Tuning the minimum direct gap of SiGe5N8 (Pm) by strain along [010] under uniaxial stress

Calculations with PBE in VASP were used to determine the strain along [010] under uniaxial stress for which SiGe5N8 (Pm) reaches a minimum direct gap of 2.245 eV, within 0.005 eV. Calculations are available only at 0, +0.8, +1.6 and +2.4 %, so the answer is limited to these settings.

The first run, at 0 %, gives 2.268 eV.

With the first run at an extreme setting giving too high a value, there was only one way to go, and +1.6 % was run next, giving 2.214 eV.

A linear estimate from the last two runs points to about +0.68 %. We used +0.8 %, as near to this as possible, and found 2.245 eV.

That is close enough to the target, 2.245 eV, and the search stops here after three runs.